### A search over biaxial strain in the (010) plane for a target mean nearest-neighbour distance in WSb2O6 (Aea2)

The question is at which biaxial strain in the (010) plane the mean nearest-neighbour distance of WSb2O6 (Aea2) reaches 1.9216 Å, within 0.0008 Å. We answer it with PBEsol calculations in VASP 6.6.1. No settings other than 0, +1.5, +3 and +4.5 % can be used for a run.

At 0 %, the first calculation gives 1.9382 Å. The first run used a setting at one end of the available range, and its result came out too high. Only settings on one side are left to try, so the next run uses +1.5 %. It gives 1.9363 Å. The last step went the right way but not far enough. We go further, to +3 %, and obtain 1.9289 Å. The last two runs, joined by a straight line, point to roughly +4.5 %. At +4.5 %, the nearest setting available, the result is 1.9215 Å. That is close enough to the target, and no further run is needed.